This search looks for the share of Se replaced by S that gives InCuSe2 (I-42d) a band gap of 1.285 eV ± 0.020 eV. The runs are made with HSE06 in the unnamed code. Results can be obtained at 0, 25, 50, 75 and 100 % only.

The search begins at 50 %, which gives 1.075 eV. The value is too low. A single run gives no direction, so the next try is at 75 %. The result is 1.180 eV.

A linear estimate from the last two runs puts the target at about 100 %. The closest setting on offer is 100 %. It gives 1.295 eV. This is within the tolerance. The search ends.